### Matching a wanted maximum zone-centre phonon frequency without LO shift among crystals with the zinc-blende structure

Among 8 crystals with the zinc-blende structure, one is sought whose maximum zone-centre phonon frequency without LO shift is 104 cm⁻¹, within 5 cm⁻¹. Each candidate is calculated in turn, using MACE-MPA-0+D3(BJ) in MACE.

Below, the mean nearest-neighbour distance of each candidate is given. All values stem from earlier calculations.

```
candidate  mean nearest-neighbour distance (Å)
BeSe                                      2.23
InSb                                      2.83
InP                                       2.56
HgTe                                      2.84
AlSb                                      2.66
ZnS                                       2.33
CdSe                                      2.66
ZnSe                                      2.46
```

Among crystals with the zinc-blende structure, the mean nearest-neighbour distance and the maximum zone-centre phonon frequency without LO shift mostly move in opposite directions. So a larger mean nearest-neighbour distance points to a lower maximum zone-centre phonon frequency without LO shift. This guides the next choice.

The first calculation is for InSb. Its maximum zone-centre phonon frequency without LO shift is 180 cm⁻¹. The value is too high. So the search moves to a larger mean nearest-neighbour distance. The next candidate is HgTe (2.84 Å), which gives 106 cm⁻¹. This crystal fits. Two runs were made in all.